Share of Si replaced by Ge needed for a chosen Debye temperature in Si2N2O (Cmc2_1)

This search uses PBEsol in the unnamed code to find out at which share of Si replaced by Ge the Debye temperature of Si2N2O (Cmc2_1) comes to 836 K, within 20 K. Runs can be done only at 0, 25, 50, 75 and 100 %, and at no other settings.

First up is 75 %, giving 556 K.
That is below the target, and a single run does not show which way to move, so a second run is made at 50 %. It gives 626 K.
Right direction, but still short of the target. The next run is further along, at 25 %, and gives 716 K.
That moved in the right direction, though not far enough. Going on to 0 % gives 830 K.
That falls within tolerance, which finishes the search in four runs.

The table below lists every run described above, in the order in which it was made.

| share replaced (%) | elastic Debye temperature (K) |
|---|---|
| 75 | 556 |
| 50 | 626 |
| 25 | 716 |
| 0 | 830 |